We want the band gap of SnC (P6_3mc) to be 1.583 eV, give or take 0.020 eV. The setting we change is the strain along [0001] under uniaxial stress. Each run is a PBE+D3(BJ) calculation in CP2K. The structures used here come from an earlier relaxation with PBEsol. The calculations can be done at -1.6, -0.8, 0, +0.8 and +1.6 %. No other settings are available.

At 0 %, the first run gives 1.629 eV.

That is too high. One run does not tell us which way to go, so we try a second setting, −1.6 %. It gives 1.694 eV.

A straight line through the last two points meets the target at roughly +1.13 %. So we try +0.8 % next. The result is 1.547 eV.

So no setting hits the target. The target, 1.583 eV, falls between the results for 0 % and +0.8 %, two neighbouring settings, but both miss by more than the tolerance. The best we have is +0.8 %, which gives 1.547 eV. A straight line between the two results would reach the target near +0.45 %.